At which biaxial strain in the (100) plane does the in-plane stress of NbFePb2O6 (P4/mmm) come to 1.123 GPa, within 0.300 GPa? This is found out here by a series of calculations with SevenNet-0, carried out in SevenNet 0.13.0. It should be kept in mind that runs are possible at -1, -0.5, +0.5 and +1 % and at no other settings.

The first run is made at +1 %, and a value of 2.560 GPa is obtained.

The result obtained so far is too high. This can be corrected by using the fact that more stretching needs more tensile stress. On that basis -0.5 % is chosen, giving -1.347 GPa.

By a linear estimate through the last two points, about +0.45 % would be needed. The run is therefore made at +0.5 %, the nearest available setting, and gives 1.315 GPa.

The required accuracy has been reached, and the search is finished with three runs.